We seek a crystal among 12 crystals that contain titanium with a density of 1.827 g/cm³, within 0.300 g/cm³. The density is computed for one candidate at a time. The calculations use AM05 in SIESTA.

For every candidate, the mean atomic mass is already known. It is listed below.

| candidate | mean atomic mass (u) |
|---|---|
| HfTi2TaN4 (P2/m) | 63.9 |
| TiMoN2 (P6_3/mmc) | 43.0 |
| TiSiO4 (F-43m) | 23.3 |
| TiHgN2 (P3m1) | 69.1 |
| Ti4SN4O (Cm) | 29.6 |
| ZrTi3O8 (P2) | 30.2 |
| TiVWN3 (Imm2) | 54.1 |
| TiPbSO2 (P4mm) | 63.8 |
| Y2Zr3Hf2Ti (Fmm2) | 107.0 |
| MgTi2O5 (Pmmn) | 25.0 |
| TiZn2Pd (Heusler) | 71.3 |
| TiTa2Co9 (Cmmm) | 78.3 |

Earlier results for crystals that contain titanium show a pattern. Those with a higher mean atomic mass mostly have a higher density. This guides the choice.

MgTi2O5 is calculated first. Its density is 3.437 g/cm³. This is too high. So a crystal with a lower mean atomic mass comes next. That is TiSiO4, with a mean atomic mass of 23.3 u. It gives 1.870 g/cm³. 1.870 g/cm³ is close enough to 1.827 g/cm³. So TiSiO4 is the answer, found after two runs.